This search looked for a crystal among 14 selenium-doped crystals with a gap between filled and empty levels of 3.601 eV, within 0.100 eV. The gap between filled and empty levels was computed one candidate at a time, with r2SCAN in the unnamed code.

The table below lists the change in volume per atom of each candidate, taken from earlier calculations.

```
candidate   crystal structure                      defect  change in volume (%)
YScPt2Bi2               P-4m2  Se-doped, cell of 24 atoms                  −1.0
MgO2                     Pa-3  Se-doped, cell of 48 atoms                   3.9
ZnS               zinc blende  Se-doped, cell of 32 atoms                   1.0
In3SbAs2                   Pm  Se-doped, cell of 24 atoms                  −0.2
Ta2O5                    Cmmm  Se-doped, cell of 42 atoms                   0.2
ZnCd5S6                  P3m1  Se-doped, cell of 36 atoms                   0.7
Sr2Hf3O8                 C2/m  Se-doped, cell of 26 atoms                   3.8
Al4SbAsP2                 R3m  Se-doped, cell of 32 atoms                  −1.8
CdAg2SiS4              Pmn2_1  Se-doped, cell of 32 atoms                   0.9
Cu2ZnSnS4                 I-4  Se-doped, cell of 40 atoms                   0.0
BaSrCd4P4                C2/m  Se-doped, cell of 30 atoms                   1.5
Ga5As4P                  Imm2  Se-doped, cell of 30 atoms                   1.6
NbGaO4                   C2/m  Se-doped, cell of 36 atoms                   3.9
Ca2Be4As3P                 Cm  Se-doped, cell of 50 atoms                   0.0
```

The choice was guided by earlier results for selenium-doped crystals, in which a larger change in volume per atom was mostly found together with a larger gap between filled and empty levels.

I started with Se-doped Ta2O5, which gave 1.850 eV. Since the result was below the target, I moved to a larger change in volume per atom and took Se-doped BaSrCd4P4 (1.5 %). This gave 0.000 eV. The result for Se-doped BaSrCd4P4 did not follow the rule of thumb and moved away from the target. Other factors besides the change in volume per atom must have played a part, and the search went on. To bring the value up, a candidate with a larger change in volume per atom was needed. The choice was Se-doped MgO2, at 3.9 %, and its result was 3.561 eV. This was the crystal that was being looked for, so the search ended.